The task is to find the biaxial strain in the (0001) plane at which the density of NiAgAsCl (R3m) reaches 6.16 g/cm³, within 0.01 g/cm³. Each run is a PET-OMat-S calculation in UPET 0.3.1. The set of permitted settings is limited to -0.8, 0, +0.8 and +1.6 %.

Starting at -0.8 %, the run returns 6.27 g/cm³.

+0.8 % is chosen next because the value is too high and stretching a crystal usually lowers its density. The calculation returns 6.16 g/cm³. The target of 6.16 g/cm³ is met within the tolerance after two runs.